For TaC (rock salt), the task is to find the strain along [001] under uniaxial stress at which the density comes to 14.43 g/cm³, give or take 0.03 g/cm³. The runs were done with PBEsol in GPAW. Since the calculations can only be done at -1.5, 0, +1.5 and +3 %, the question really comes down to which of these settings gets closest.

The first run, at 0 %, gives 14.61 g/cm³.

The current result is too high, and stretching a crystal usually lowers its density. Putting those two together, the next setting to try was +1.5 %. It gave 14.44 g/cm³. This result is within the tolerance, which ends the search.